# The minimum direct gap of crystals with the cubic perovskite structure: a screening for a target value

The search covers 8 crystals with the cubic perovskite structure. The target is a minimum direct gap of 4.92 eV with a tolerance of 0.30 eV, and each candidate is calculated singly with G0W0@PBE in VASP. The crystal structures were relaxed beforehand with PBEsol.

The table below lists the candidates together with their mean atomic mass, which is already known.

| candidate | mean atomic mass (u) |
|---|---|
| BaLiF3 | 40.3 |
| BaLiCl3 | 50.1 |
| KCdF3 | 41.7 |
| CsMgF3 | 42.8 |
| KZnF3 | 32.3 |
| KHgF3 | 59.3 |
| SrHfS3 | 72.5 |
| ScBiO3 | 60.4 |

In crystals with the cubic perovskite structure, the minimum direct gap and the mean atomic mass have mostly varied in opposite directions in earlier results. The search relies on this tendency when choosing candidates.

1. The first candidate is BaLiF3. Its minimum direct gap comes out as 9.88 eV.
2. The target lies below this value. The next crystal should have a higher mean atomic mass, and KHgF3, at 59.3 u, is chosen. Its result is 5.26 eV.
3. The last two results define a straight line that meets the target at a mean atomic mass near 60.7 u. The candidate ScBiO3, with 60.4 u, comes closest. The calculation gives 1.39 eV.

The search ends without a match. The results so far and the rule that guided the search put the mean atomic mass of the wanted crystal between 59.3 u and 60.4 u. None of the untried candidates falls in that range. The closest result was that of KHgF3, at 5.26 eV.